# Finding a target density among crystals of two elements

Here is how I searched the 12 crystals of two elements for one with a density of 7.249 g/cm³, to within 0.500 g/cm³. Each density was calculated separately with PBEsol in GPAW 26.7.0. For every candidate the mean atomic mass was already available, as the table below shows.

| candidate | structure | mean atomic mass (u) |
|---|---|---|
| ZnCu | CsCl type | 64 |
| HfSi | NiAs type | 103 |
| CaGa2 | I4_1/amd | 60 |
| Li2Cd5 | P4/mbm | 82 |
| ZnHg3 | Cu3Au type | 167 |
| Na2Se | Pn-3m | 42 |
| Ta3Mo | P2/m | 160 |
| ZnAl2 | CdI2 type | 40 |
| YB12 | Fm-3m | 17 |
| PbO | NiAs type | 112 |
| LiSi | Immm | 18 |
| VSe | rock salt | 65 |

Since earlier results for crystals of two elements show that a higher mean atomic mass mostly comes with a higher density, I let this guide the choice.

My first choice was Ta3Mo, and its density turned out to be 15.572 g/cm³. Being too high, the result pointed to a crystal with a lower mean atomic mass. That was VSe, at 65 u, with a result of 6.110 g/cm³. A straight line through the last two results puts the target at a mean atomic mass of about 76 u. Of the crystals left, Li2Cd5 comes nearest, at 82 u, and it gave 6.924 g/cm³. This is therefore the crystal the search was meant to find, reached after three runs.